The task is to find the biaxial strain in the (001) plane at which the volume per atom of CoNi2RuSi8 (P4mm) reaches 13.528 Å³, within 0.010 Å³. This is answered by calculations with PBE in VASP 6.6.1. The settings for which runs can be made are limited to -1, -0.5, 0, +0.5 and +1 %. Values between or beyond these cannot be calculated.

The first run, at 0 %, gives 13.632 Å³.
The current value is too high. It is known that stretching a crystal usually gives it more volume, so the search continues with -1 %, which yields 13.525 Å³.
This is within the tolerance, and the search ends here.